At what biaxial strain in the (001) plane does the volume per atom of Si (diamond) come to 20.32 Å³, within 0.05 Å³? Calculations with PET-MAD-S 1.6 in UPET answer this. The computed data cover only the settings 0, +1, +2 and +3 %.

At 0 % the result is 20.18 Å³. The result is too low, and because stretching a crystal usually gives it more volume, the correction points toward +1 %. The run there gives 20.42 Å³. The search finds no suitable setting. Results for 0 % and +1 %, which are neighbours, bracket 20.32 Å³ without either falling within the tolerance. Interpolating linearly between them gives about +0.6 %, while the closest actual setting is +1 %, at 20.42 Å³.